At which biaxial strain in the (0001) plane does the elastic constant C13 of AlGaInN3 (P3m1) reach 93 GPa, within 1 GPa? I answered this with PBEsol calculations in Quantum ESPRESSO 7.5. The only settings available for runs are -2.4, -1.6, -0.8 and 0 %.

First run: 0 %, result 88 GPa. Since the starting setting was already an extreme one and the result was too low, I could only move in one direction. The next run, with -1.6 %, gives 98 GPa. By a straight line through the two latest results the target lies at about -0.80 %. At -0.8 %, the closest available, I get 93 GPa. The target of 93 GPa is met within the tolerance, and the search stops.